Searching over biaxial strain in the (100) plane for a target in-plane stress in YSc2In2N5 (Immm)

For YSc2In2N5 (Immm) I wanted the biaxial strain in the (100) plane at which the in-plane stress reaches -4.5 GPa, within 0.8 GPa. I searched for it with PBEsol calculations in VASP. The available settings are -2, -1, +1 and +2 %. No runs are possible between or beyond these values.

My first run was at +1 %. It gave 3.9 GPa. At this point the result was too high. It is known that more stretching needs more tensile stress, and that told me which side to search on. The next setting was -1 %, with a result of -4.1 GPa. Since this lies within the tolerance, no further runs were needed. The search took two runs in total.